### Tuning the Fermi velocity of InAg2Sn (Cmmm) by biaxial strain in the (010) plane

Calculations with PBE in SIESTA 5.4.2 were used to determine at which biaxial strain in the (010) plane the Fermi velocity of InAg2Sn (Cmmm) came to 11.0 ×10⁵ m/s, within 0.1 ×10⁵ m/s. Runs were possible at -1, 0, +1 and +2 % and at no intermediate or further settings.

The search began at 0 %, which gave 11.3 ×10⁵ m/s. Too high a value had been obtained, and with only one run the direction was unclear. At +1 %, the second run gave 11.0 ×10⁵ m/s. The search was therefore finished, having reached 11.0 ×10⁵ m/s within the tolerance.